### Setting thickness of a film with (001) faces for a target band gap in AlN (rock salt)

Which thickness of a film with (001) faces gives AlN (rock salt) a band gap of 3.848 eV? The tolerance is 0.010 eV. Runs with r2SCAN in VASP settle this. Each run must use one of the settings 4, 6.1, 8.1 and 10.1 Å.

Starting at 10.1 Å gives a value of 3.874 eV.
The opening run used the extreme setting at one end. Its value lay above the target. The remaining candidates all lie on one side of it. Of these, 6.1 Å comes next. It yields 3.750 eV.
The target falls between the runs at 6.1 Å and 10.1 Å. The next run is placed at 8.1 Å. The result is 3.845 eV.
This value counts as a match for the target of 3.848 eV. The search ends here.